The aim is to identify one of 11 crystals with the rock-salt structure with a density of 7.108 g/cm³, accurate to 0.200 g/cm³, and vdW-DF-C09 calculations in SIESTA 5.4.2 are carried out candidate by candidate. For all candidates the mean atomic mass is available in advance, as the following table shows.

```
candidate  mean atomic mass (u)
GaBi                        139
AgBr                         94
TiN                          31
InTe                        121
MgO                          20
ScSe                         62
CaSe                         60
LiCl                         21
SnS                          75
NbN                          53
GeS                          52
```

Earlier results for crystals with the rock-salt structure point to a common trend: where the mean atomic mass is higher, the density is mostly higher as well. This relation guided the choice of candidates.

1. The first candidate is LiCl, whose density comes out as 2.119 g/cm³.
2. Since the target is undershot, the next candidate is InTe, whose mean atomic mass is higher at 121 u, and it returns 6.677 g/cm³.
3. A straight line through the last two results puts the target at a mean atomic mass of about 130 u. Of the remaining candidates, GaBi comes nearest with 139 u, and it gives 8.779 g/cm³.

Taken together, the results obtained so far and the rule that guided the search place the desired crystal at a mean atomic mass between 121 u and 139 u, yet none of the untried candidates falls within that window. The closest value came from InTe, at 6.677 g/cm³.